## Finding the biaxial strain in the (0001) plane at which LuYSe2F2 (R-3m) reaches a target minimum direct gap

To answer at which biaxial strain in the (0001) plane the minimum direct gap of LuYSe2F2 (R-3m) reaches 2.36 eV within 0.02 eV, runs with LDA (VWN) in FLEUR are carried out. Structural relaxation had already been done with PBE, and the calculations use those structures. Within this work, runs are possible at -1.6, -0.8, 0, +0.8 and +1.6 % and at no other settings.

A first run is made at 0 % and gives 2.57 eV. This is too high, and a single run does not show which way to go, so a second run is made at -1.6 %. It gives 2.36 eV. With this value inside the tolerance, the search is complete after two runs.